### Target in-plane stress for BP (wurtzite): search over biaxial strain in the (0001) plane

Calculations with PBE in VASP are used to determine the biaxial strain in the (0001) plane at which the in-plane stress of BP (wurtzite) equals 3.758 GPa, within 0.900 GPa. Runs can be performed at -2, -1, +1 and +2 %, and at no other setting.

The search starts at +2 %, with a result of 8.384 GPa. It is known that more stretching needs more tensile stress. As the value was too high, the search moved to +1 %, and the result was 4.378 GPa. The deviation from the target is within the tolerance. The search therefore ends.